Finding the shear strain between [001] and [110] that gives LiBr (rock salt) a target band gap

Using GPAW at the HSE06@PBE level, we search for the shear strain between [001] and [110] that brings the band gap of LiBr (rock salt) to 5.898 eV within 0.009 eV. Prior to these calculations, the geometries were relaxed using PBE. Runs are available at 0, +1.8, +3.6 and +5.4 % and at no intermediate values.

Initially, at 0 %, the value is 6.017 eV. Starting from the outermost setting produced a result that was too high. This leaves one side of the range, and +3.6 % is tried next, giving 5.896 eV. The result agrees with the target of 5.898 eV within the tolerance, and the search is complete.